The search looks for the pressure that brings the lattice parameter a of AlCuAg (P3m1) to 2.736 Å within 0.003 Å, using PBEsol calculations in SIESTA. Each run must use one of the following settings: 0, 3, 6 and 9 GPa.

At 0 GPa, the first calculation gives 2.796 Å. So far the value is too high. Given that pressure usually shortens the lattice parameters, 6 GPa is run next and produces 2.754 Å. A straight line through the last two runs reaches the target at about 8.6 GPa. The nearest available setting, 9 GPa, gives 2.737 Å. That is close enough to 2.736 Å, and no further runs are made.